A value of the share of Ti replaced by Mg is sought for which TiSi (Pnma) has a lattice parameter c of 5.0113 Å, within 0.0020 Å. The lattice parameter c is calculated with PET-OMAD-S using UPET. Runs are limited to the following settings: 0, 6.25, 12.5 and 25 %.

The first run, at 0 %, gives 4.9638 Å. At the outermost setting used in the first run, the value came out too low, which leaves only the settings on one side. Of these, 6.25 % is taken next and gives 4.9754 Å. A linear estimate from the last two results places the target near 25.6 %. The closest setting available is 25 %, which yields 5.0125 Å. The result agrees with the target, 5.0113 Å, to within the tolerance. The search is therefore stopped.